On the strain along [100] under uniaxial stress needed for a given transverse strain in TiGeO4 (Pmmm)

The question here is the strain along [100] under uniaxial stress at which TiGeO4 (Pmmm) attains a transverse strain of -0.305 %, within 0.070 %, and it is answered by calculations with PBE in CP2K. Runs could be performed at -2, -1, +1 and +2 % and at no other settings.

Starting at +2 %, the value obtained is -0.692 %.
The value so far was too low. Since a crystal that is stretched in one direction usually shrinks across it, the next run moved to -1 %, which gave 0.350 %.
On a straight line through the two latest results, the target falls at about +0.9 %, and the run at +1 %, the nearest available setting, gives -0.348 %.
That result is within the tolerance, and no further runs were needed.